The task is to find the pressure at which AlIn4BN6 (P3m1) has a lattice parameter c of 15.921 Å, to within 0.010 Å. The lattice parameter c is calculated with PBEsol in VASP 6.6.1. Calculations can only be carried out at the following settings: 0, 4, 8, 12 and 16 GPa.

Starting at 16 GPa, we obtain 15.888 Å.

It is known that pressure usually shortens the lattice parameters. Since the value so far is too low, this points the search toward 12 GPa, and that setting gives 15.924 Å.

This meets the target of 15.921 Å within the tolerance, and the search ends.